Using VASP with PBEsol, we calculate the effective electron mass of 10 crystals that contain lithium one at a time, until one reaches 0.89 mₑ within 0.03 mₑ.

For reference, we list the minimum direct gap of each candidate. These values come from earlier calculations.

```
candidate	minimum direct gap (eV)
Sr2Li2TeC (Pmn2_1)	0.6
CaLiP (P-62m)	1.3
CsLiMoSe4 (F-43m)	1.3
NaLi4F5 (I4/mmm)	7.8
CsRbLiInCl6 (F-43m)	2.9
Li4AsCl (R-3m)	0.3
KLi2CuO2 (I4mm)	3.1
LiTa3O8 (Pmmn)	3.1
Li2NbSbO6 (P4/mmm)	2.0
KLiTa2O6 (Cmmm)	2.3
```

For crystals that contain lithium, earlier results suggest a simple trend: the minimum direct gap and the effective electron mass tend to rise together, so a larger minimum direct gap mostly means a larger effective electron mass. We let this trend guide the search. Our starting candidate is KLiTa2O6. Its effective electron mass turns out to be 0.39 mₑ. This is too low, so we turn to a crystal with a larger minimum direct gap: KLi2CuO2, whose minimum direct gap is 3.1 eV. It gives 0.90 mₑ. With 0.90 mₑ, KLi2CuO2 meets the target of 0.89 mₑ. In total, two runs were needed.